At what thickness of a film with (110) faces does InCuSe2 (I-42d) reach an ionisation energy of 5.78 eV, to within 0.01 eV? Calculations with HSE06 in VASP can settle this. Before these calculations, the structures had been relaxed with a different method, PBEsol. You can't pick an arbitrary value here. Runs are possible only at 4.1, 6.1, 8.2 and 10.2 Å.

A first calculation at 8.2 Å comes out at 5.67 eV.

This falls short of the target. To find out which way to move, the next run is at 4.1 Å, and it comes out at 5.85 eV.

Since 4.1 Å and 8.2 Å bracket the target, I tried 6.1 Å, which lies between them. That gives 5.78 eV.

That meets the target within the tolerance, and the search ends here.

The table below lists every run from above in the order it was carried out.

\begin{tabular}{lr}
\hline
thickness (Å) & ionisation energy (eV) \\
\hline
8.2 & 5.67 \\
4.1 & 5.85 \\
6.1 & 5.78 \\
\hline
\end{tabular}